Target: a minimum direct gap of 2.34 eV ± 0.02 eV for MgZn3Se2S2 (P3m1). The setting varied is pressure, and each run is a PBE+D3(BJ) calculation in SIESTA. The available settings are limited to 0, 2, 4 and 8 GPa.

At 0 GPa, the starting point, the result is 1.90 eV. An undershoot at the very first run, which used the outermost setting, leaves a single direction open. Moving one step in that direction, to 4 GPa, gives 2.14 eV. On a straight-line estimate the target falls at about 7.3 GPa, so the next run is at the nearest setting, 8 GPa. It gives 2.34 eV. That lies close enough to 2.34 eV, and the search stops after three runs.